# Finding the pressure at which NbRu (P4/mmm) reaches a set lattice parameter a

For NbRu (P4/mmm), the lattice parameter a depends on the pressure. Runs with PET-OMat-S in UPET 0.3.1 find the pressure that gives 3.040 Å, within 0.002 Å. Runs are possible only at 0, 3, 6 and 12 GPa.

At 0 GPa, the first run gives 3.066 Å. The value is too high. We know that pressure usually shortens the lattice parameters. So we move to 6 GPa. The result is 3.041 Å. This matches 3.040 Å within the tolerance. The search stops after two runs.